At which thickness of a hydrogen-capped film with (110) faces does the electron affinity of SiGe (zinc blende) come to 2.95 eV, within 0.03 eV? This is determined with WC in PySCF. Prior to these calculations, the structures had been relaxed with PBEsol. No settings other than 3.9, 5.9, 7.9 and 9.8 Å were considered in the runs.

A first run at 9.8 Å gives 3.24 eV. The first run was made at the extreme setting and gave a value that is too high, so only settings on one side remain. The next run, at 7.9 Å, gives 3.14 eV. The last step went the right way but not far enough, so 3.9 Å, further on, is tried next. It gives 2.60 eV. The target is enclosed by the runs at 3.9 Å and 7.9 Å. The setting 5.9 Å, between them, is therefore tried, giving 2.96 eV. This is within the tolerance, and the search is ended.